The target is a density of 6.84 g/cm³, within 0.20 g/cm³. There are 11 crystals that contain iron to choose from. Candidates are calculated one by one, using PBEsol in GPAW. The table below shows the known mean atomic mass of each candidate.

\begin{tabular}{lr}
\hline
candidate & mean atomic mass (u) \\
\hline
FeCo2Sn3 (Cmmm) & 88.31 \\
VFeAs2 (P-3m1) & 64.16 \\
Fe3Co2Pt (P4/mmm) & 80.08 \\
MnFe2Co5Pt2 (P4mm) & 85.15 \\
Fe2TeSe (P-6m2) & 79.57 \\
CrFeP2 (P-3m1) & 42.45 \\
Ba2FeHgO4 (P4/mmm) & 74.39 \\
Fe3Co2Ni (P4/mmm) & 57.35 \\
Fe2NiW2 (Cmmm) & 107.61 \\
FePd (P4/mmm) & 81.13 \\
Fe3Co2Pd (P4/mmm) & 65.30 \\
\hline
\end{tabular}

For crystals that contain iron, earlier results link two properties. When the mean atomic mass is higher, the density is mostly higher. The search follows this trend. The first calculation is for FeCo2Sn3. It gives a density of 8.82 g/cm³. That is too high. So the next crystal should have a lower mean atomic mass. The choice is Ba2FeHgO4, with a mean atomic mass of 74.39 u. It gives 6.82 g/cm³. This is the crystal we were looking for.